Calculations with PBE in VASP 6.6.1 are used, one candidate at a time, to find which of 9 crystals that contain titanium has a formation energy of -0.9111 eV/atom to within 0.0400 eV/atom. Values of the volume per atom, known from earlier calculations, are collected below for all candidates.

<table>
<tr><th>candidate</th><th>volume per atom (Å³)</th></tr>
<tr><td>TiTaC2 (P-4m2)</td><td>13.7</td></tr>
<tr><td>TiIn (WC type)</td><td>20.2</td></tr>
<tr><td>TiNbMo4 (P2/m)</td><td>16.1</td></tr>
<tr><td>Sr2HfTiO6 (P4/mcc)</td><td>13.1</td></tr>
<tr><td>Ti3GeS4O (P-6m2)</td><td>17.8</td></tr>
<tr><td>TiTaRu2 (Heusler)</td><td>15.3</td></tr>
<tr><td>TiTaN (Cmmm)</td><td>13.0</td></tr>
<tr><td>TiMoSi4 (Amm2)</td><td>14.3</td></tr>
<tr><td>Hf2TiNbSi4 (Pmmm)</td><td>16.5</td></tr>
</table>

Within crystals that contain titanium, earlier results show that the formation energy is mostly higher where the volume per atom is larger. This tendency guides the selection.

1. Starting with TiIn, the calculation gives -0.0178 eV/atom.
2. Too high a result points to a smaller volume per atom, and Ti3GeS4O, at 17.8 Å³, is calculated next, yielding -0.9306 eV/atom.

The tolerance is satisfied, which identifies this crystal as the one the search was looking for.